Selection from crystals that contain bromine for a given volume per atom

Looking among 12 crystals that contain bromine for a volume per atom of 29.927 Å³ within 0.700 Å³. Volume per atom is calculated for one candidate at a time, with r2SCAN in the unnamed plane-wave code.

Mean atomic mass is known for all candidates and listed here:

| candidate | mean atomic mass (u) |
|---|---|
| Rb2SeBr6 (Fm-3m) | 81.0 |
| Cs2InPBr6 (P4/mmm) | 89.1 |
| InBi2BrO4 (P4/mmm) | 84.6 |
| Cs2SeBr6 (Fm-3m) | 91.6 |
| Cs2SnBr6 (Fm-3m) | 96.0 |
| Li2BrCl (P-3m1) | 32.3 |
| K2SeBr6 (Fm-3m) | 70.7 |
| K2BrCl (P4/mmm) | 48.4 |
| K2PdBr4 (P4/mmm) | 72.0 |
| Ag2Br3 (R-3c) | 91.1 |
| Cs2WBr3Cl3 (R-3m) | 88.4 |
| CsBr (CsCl type) | 106.4 |

The choice is guided by earlier results for crystals that contain bromine: where the mean atomic mass is higher, the volume per atom is mostly larger.

First candidate: CsBr, volume per atom 40.411 Å³. To bring the result down, K2PdBr4 was tried, having a lower mean atomic mass of 72.0 u. It gives 34.051 Å³. The last two results, joined by a straight line, reach the target at a mean atomic mass of approximately 49.7 u. The next candidate is therefore K2BrCl (48.4 u), giving 33.744 Å³. The result is too high, so Li2BrCl follows, its mean atomic mass lower at 32.3 u. Result 18.639 Å³. For the wanted crystal, the search rule and the results so far give a mean atomic mass between 32.3 u and 48.4 u. All untried candidates lie outside this range, so the search ends without a match. K2BrCl came closest, at 33.744 Å³.